Which of 17 crystals of space group C2/m has a mean nearest-neighbour distance of 2.439 Å, within 0.040 Å? We calculate the mean nearest-neighbour distance for one candidate at a time with r2SCAN in VASP. The following table gives the known mean atomic mass for each candidate.

| candidate | mean atomic mass (u) |
|---|---|
| RbAu3S2 | 123.42 |
| CsCrCl3 | 58.25 |
| TiTaAl6 | 48.84 |
| Mg4Ni3 | 39.04 |
| ZrPt2SnS8 | 71.38 |
| Au2P3 | 97.37 |
| LiO | 11.47 |
| CaV2O6 | 26.44 |
| MgCd2C3N6 | 30.77 |
| Zn3Te2Se | 88.39 |
| Mg3ZnS4 | 33.32 |
| HfSi3O8 | 32.56 |
| SrCa2Te3 | 91.76 |
| ZrHfSi4 | 63.68 |
| Hf2Ta3C5 | 95.99 |
| Ta2Nb3As5 | 101.52 |
| Y2Ti2O7 | 35.05 |

The search is guided by earlier results for crystals of space group C2/m: where the mean atomic mass is higher, the mean nearest-neighbour distance is mostly larger too. Starting with RbAu3S2, we get 2.487 Å. The result exceeds the target. We pick a crystal with a lower mean atomic mass, Ta2Nb3As5 at 101.52 u, and obtain 2.597 Å. Ta2Nb3As5 does not follow the rule of thumb: its result lies further from the target. Other factors besides the mean atomic mass matter, so we continue. Since the value is above the target, the next choice is Zn3Te2Se, whose mean atomic mass is lower at 88.39 u. The result is 2.671 Å. The rule of thumb fails for Zn3Te2Se, whose result moved away from the target. Since the mean atomic mass is not the only factor, we keep searching. Since the value is above the target, the next choice is ZrPt2SnS8, whose mean atomic mass is lower at 71.38 u. The result is 2.435 Å. The result matches the target of 2.439 Å, so this is the crystal sought. The search ends after four runs.